The goal is a lattice parameter c of 23.71 Å for TaAlSe4 (P-6m2), within 0.03 Å. We look for the pressure that gives it. The runs use PBE+D3(BJ) in GPAW 26.7.0. Nothing between the listed points is computed. The available settings are 0, 0.5, 1 and 1.5 GPa.

We start at 0 GPa. The result is 24.00 Å. The value came out too high. What we know is that pressure usually shortens the lattice parameters. So 0.5 GPa is the sensible next step. It gives 23.81 Å. The value improved but has not reached the target. So we continue to 1 GPa, which gives 23.65 Å. We have bracketed 23.71 Å between 0.5 GPa and 1 GPa. There is no setting between these two. Neither result is close enough. The best we have is 1 GPa, at 23.65 Å. Interpolating linearly, the target would sit at about 0.81 GPa.

Here are all the runs from above, in the order they were made.

| pressure (GPa) | c (Å) |
|---|---|
| 0 | 24.00 |
| 0.5 | 23.81 |
| 1 | 23.65 |